**Share of P replaced by C that gives MoP (WC type) the wanted lattice parameter a**

The goal is a lattice parameter a of 3.1937 Å for MoP (WC type), within 0.0200 Å. The setting varied is the share of P replaced by C. Calculations use LDA in SIESTA. Runs are possible only at the following settings: 0, 33.3, 66.7 and 100 %.

The search starts at 100 %. The result is 2.8814 Å. An extreme setting was used first. Its result is too low. This leaves the settings on one side only. The workflow selects 66.7 % from them and obtains 3.0084 Å. The linear estimate through the two latest points is 18 %. Rounded to an available setting, this is 33.3 %. The calculation there gives 3.1080 Å. Fitting a straight line to the last two runs gives an estimate of 5 %. The run is made at 0 %, the nearest available setting. The result is 3.1978 Å. The target of 3.1937 Å is reached within the tolerance. The search stops after four runs.